## Searching crystals that contain sulfur for a target minimum direct gap

Can one of 13 crystals that contain sulfur reach a minimum direct gap of 2.820 eV? A match within 0.200 eV counts. We test candidates one after another with G0W0@r2SCAN, run in VASP. A separate method, HSE06+D3, was used earlier to relax the crystal structures.

We already know the mean atomic mass of all candidates. Here it is.

| candidate | structure | mean atomic mass (u) |
|---|---|---|
| La2Te2S | R-3m | 113.02 |
| CSO | R3m | 20.02 |
| Bi2Te2S | R-3m | 141.04 |
| H2C4SN | P2_1/c | 12.02 |
| H12C11S | P-1 | 7.34 |
| Sn4TeS7 | P3m1 | 68.91 |
| HgS | P3_221 | 116.33 |
| HC5SIO | P2_1/c | 26.22 |
| SbS2 | C2/m | 61.96 |
| Mo4Se7S | R3m | 80.72 |
| CS2 | rutile | 25.38 |
| SnS2 | P6_3mc | 60.94 |
| SO2 | Aea2 | 21.35 |

For crystals that contain sulfur, earlier results point one way. When the mean atomic mass is higher, the minimum direct gap is mostly smaller. That helps decide which candidate to try. We start with H2C4SN. The result is 5.090 eV. That is too high. So the next crystal should have a higher mean atomic mass. We pick SnS2, with 60.94 u. It gives 2.776 eV. That is close enough to 2.820 eV. The search among the crystals ends here.